Crystals that contain nickel: locating a crystal with a chosen formation energy

This search covers 16 crystals that contain nickel. We seek a formation energy of -0.266 eV/atom within 0.030 eV/atom. Each candidate is calculated in turn with vdW-DF-cx in SIESTA 5.4.2. For each candidate, the known mean atomic mass is given below.

| candidate | mean atomic mass (u) |
|---|---|
| Ni5AuSn2 (Amm2) | 90.98 |
| NiIrGe2 (P2_1/m) | 99.04 |
| Al3Ni2Cu3 (C2/m) | 48.62 |
| Ni2RhIrMo12 (Fm-3) | 97.74 |
| Co2NiSn6 (P-3m1) | 98.76 |
| CoNiPdPt (Pmmm) | 104.78 |
| NiPtMo6 (P4/mmm) | 103.68 |
| Al2NiRu (P4/mmm) | 53.43 |
| FeNi (CsCl type) | 57.27 |
| Ni2CuSn (Pmm2) | 74.91 |
| Al4Ni3 (C2/m) | 40.57 |
| NiCl2 (R-3m) | 43.20 |
| TiNi3Si3Ge (Pm) | 47.60 |
| Ni3AuSn4 (Pmma) | 105.99 |
| HfNiSi (half-Heusler) | 88.42 |
| Co2Ni2SiGe3 (Pm) | 60.15 |

The choice follows a trend from earlier results for crystals that contain nickel: where the mean atomic mass is higher, the formation energy is mostly higher.

First, Al4Ni3: the formation energy is -0.385 eV/atom. Since this is too low, a crystal with a higher mean atomic mass is taken next: Al3Ni2Cu3, with a mean atomic mass of 48.62 u, which gives -0.283 eV/atom. The tolerance is met. The search is complete after two runs.